For LaMnGa2 (P4/mmm), we seek the biaxial strain in the (001) plane at which the maximum atomic spin moment comes to 3.279 μB within 0.005 μB, using PBEsol calculations in VASP 6.6.1. Calculations are available only at -2.4, -1.2, 0, +1.2 and +2.4 %, so the answer must be chosen from these settings.

Starting at −1.2 % gives 3.171 μB. The result lies below the target, but one run cannot tell which way the setting should move. A run at +1.2 % gives 3.244 μB. A linear estimate from the last two results puts the target at about +2.4 %, so the run is made at +2.4 %, the closest setting available, and gives 3.276 μB. This meets the target of 3.279 μB within the tolerance, and no further runs are needed.